This example asks at which strain along [110] under uniaxial stress the volume per atom of SrRuO3 (I4/mcm) equals 12.49 Å³, to within 0.01 Å³. We answer it by calculations in UPET 0.3.1 with PET-OMat-S. Calculations are available only at the following settings: 0, +1, +2 and +3 %.

At +3 %, the first calculation gives 12.60 Å³. The value so far is too high. Since stretching a crystal usually gives it more volume, the next setting should lie on the side this indicates, so we try +1 %. It gives 12.48 Å³. With this, the target of 12.49 Å³ is met within the tolerance, and the search is complete. An interpolation between the runs places a value of exactly 12.49 Å³ at roughly +1.17 %.